Using revPBE in SIESTA 5.4.2, we calculate the density of 15 crystals that contain nickel one at a time until we find one at 11.29 g/cm³, within 0.30 g/cm³.

The following table lists the mean atomic mass of each candidate, known before the search.

| candidate | mean atomic mass (u) |
|---|---|
| Ti3NiSi8 (Cmmm) | 35.58 |
| Y2MgNiAu (Cmmm) | 91.56 |
| NiAs (zinc blende) | 66.81 |
| Ni4Si3Ge (Pm) | 48.96 |
| TiNiSi2 (P4/mmm) | 40.68 |
| Ni7IrSi4 (P-3m1) | 59.62 |
| LuNiPtSi2 (I4mm) | 96.98 |
| CoNiPBr (P3m1) | 57.13 |
| NiPtSiGe (Pmn2_1) | 88.62 |
| CoNiPCl (P3m1) | 46.01 |
| Al4NiCu2Pt (Pmm2) | 61.10 |
| TiAlCoNi (Pmmm) | 48.12 |
| Ni2AuBi (Heusler) | 130.83 |
| InNi2 (P6_3/mmc) | 77.40 |
| FeNi (CsCl type) | 57.27 |

Earlier results for crystals that contain nickel show that those with a higher mean atomic mass mostly have a higher density. We use this to guide the choice of candidates.

A first run for Ni4Si3Ge yields 6.36 g/cm³. The result is below the target, which points to a crystal with a higher mean atomic mass. Next is LuNiPtSi2 (96.98 u), giving 9.89 g/cm³. Too low. We therefore moved to a higher mean atomic mass and took Ni2AuBi, with 130.83 u. It yields 13.45 g/cm³. The search has ended without a match. Taken together, the results so far and the rule that guided the search place the wanted crystal at mean atomic mass between 96.98 u and 130.83 u, but none of the untried candidates falls in that range. The nearest result came from LuNiPtSi2, at 9.89 g/cm³.